### Finding the pressure that gives InAgMo2O8 (I-4) its target minimum direct gap

The question for InAgMo2O8 (I-4) is at which pressure its minimum direct gap reaches 0.766 eV, within 0.009 eV. We answer it with PBE calculations in CP2K. The choice is restricted to the settings we can actually run, which are 0, 5, 10, 15 and 20 GPa.

First up is 0 GPa, giving 0.834 eV.

Run one was already at the end of the range, and the value was too high. That leaves one direction to go, so the next run used 5 GPa. Result: 0.811 eV.

A straight line through the last two runs reaches the target at about 14.8 GPa. The nearest available setting is 15 GPa, which gives 0.710 eV.

From the last two runs, a linear estimate lands at about 9.5 GPa. The closest setting we can use is 10 GPa. Result: 0.765 eV.

Good enough: it is inside the tolerance band around 0.766 eV, so no further runs are needed.